The question was which pressure gave WMo7N8 (Cm) a lattice parameter c of 5.673 Å, within 0.001 Å. It was answered with calculations using revPBE in SIESTA 5.4.2. The set of settings at which runs could be made was restricted to 0, 3, 6 and 9 GPa.

Starting at 6 GPa, the calculated value was 5.664 Å. The current value was too low, and pressure usually shortens the lattice parameters. Accordingly, 0 GPa was chosen as the next setting. Its run gave 5.681 Å. A linear estimate from the last two runs put the target at about 2.8 GPa, so the next run was made at the nearest available setting, 3 GPa. It gave 5.673 Å. The result lay close enough to the target of 5.673 Å, so the search stopped here.

For reference, the runs described above are listed below in the order in which they were made.

```
pressure (GPa)  c (Å)
6               5.664
0               5.681
3               5.673
```